# Search among crystals of space group R3m for a target bulk modulus

Among 11 crystals of space group R3m, I searched for one with a bulk modulus within 6.0 GPa of 43.7 GPa, calculating the candidates one at a time with SevenNet-0 in SevenNet.

Earlier calculations give the mean nearest-neighbour distance of all candidates, as listed below.

| candidate | mean nearest-neighbour distance (Å) |
|---|---|
| HfTaVC2 | 2.16 |
| Si3GeSnC3 | 1.96 |
| LiMg5O3F5 | 2.00 |
| TaSi4C5 | 1.91 |
| Al2Ga5Sb4As3 | 2.56 |
| Si3Sn | 2.41 |
| Al7Sb2P5 | 2.40 |
| Si5Sn3 | 2.45 |
| ZnSiN2 | 1.80 |
| CaMnS2 | 2.49 |
| AlGaIn3P5 | 2.46 |

For crystals of space group R3m, earlier results indicate that a larger mean nearest-neighbour distance mostly goes with a smaller value of bulk modulus, and I chose the candidates with this in mind.

A first run for Al7Sb2P5 gives 71.6 GPa.

That is too high, so I turned next to a crystal with a larger mean nearest-neighbour distance: CaMnS2, whose mean nearest-neighbour distance is 2.49 Å. It gives 43.5 GPa.

This is the crystal sought, with a value that matches 43.7 GPa within the tolerance.